### Pressure required for a target density in LuInCu2 (Heusler)

LuInCu2 (Heusler): the pressure is sought at which the density equals 10.90 g/cm³ within 0.08 g/cm³. Runs use PBE in VASP 6.6.1. The available settings are limited to 0, 5, 10 and 15 GPa.

At 0 GPa the result is 9.75 g/cm³. The last result was too low. Given that pressure raises the density, 10 GPa is chosen next. It yields 10.67 g/cm³.

The value moved toward the target without reaching it, so the next run goes further, to 15 GPa. It gives 11.05 g/cm³. No setting meets the tolerance. The target 10.90 g/cm³ lies between the results of the neighbouring settings 10 GPa and 15 GPa, but neither is close enough. The closest is 15 GPa, at 11.05 g/cm³. Linear interpolation between the two reaches the target at about 13.0 GPa.